## Adjusting biaxial strain in the (0001) plane to reach a target mean nearest-neighbour distance in TaWSe3S (P3m1)

This search looks for the biaxial strain in the (0001) plane that brings the mean nearest-neighbour distance of TaWSe3S (P3m1) to 2.5333 Å within 0.0008 Å. All runs use PBE+D3(BJ) in GPAW. The available settings are 0, +0.75, +1.5 and +2.25 %, and runs at settings in between are not possible.

At 0 %, the first result is 2.5227 Å.

So far the result is too low. It is known that stretching a crystal usually moves its atoms apart. Following this, the search moves to +1.5 % and obtains 2.5334 Å.

Here the result falls within the tolerance around the target 2.5333 Å, and the search ends.